Finding a crystal of the required longitudinal speed of sound among crystals of space group P-43m

We are looking for a crystal with a longitudinal speed of sound of 9.16 km/s, give or take 0.09 km/s, among 9 crystals of space group P-43m. Each candidate is calculated in turn with PBE, using GPAW. The volume per atom of each candidate is known from earlier calculations:

| candidate | volume per atom (Å³) |
|---|---|
| Sn5C3 | 20.721 |
| NaLi4Ag3S4 | 18.523 |
| Ga3AlAs4 | 23.877 |
| Si4GeC3 | 12.946 |
| NaSrIn3P4 | 28.285 |
| Zn4S3O | 17.948 |
| Al4As3P | 22.886 |
| Al4SbAs3 | 25.124 |
| Cd4Te3Se | 34.219 |

For crystals of space group P-43m, earlier data show a lower longitudinal speed of sound mostly accompanying a larger volume per atom. That trend informs which candidate comes next.

1. First up is Ga3AlAs4, which gives 5.02 km/s.
2. The value falls short, so we pick Si4GeC3, with a smaller volume per atom of 12.946 Å³. Result: 9.13 km/s.

This crystal is the one sought, and the search ends.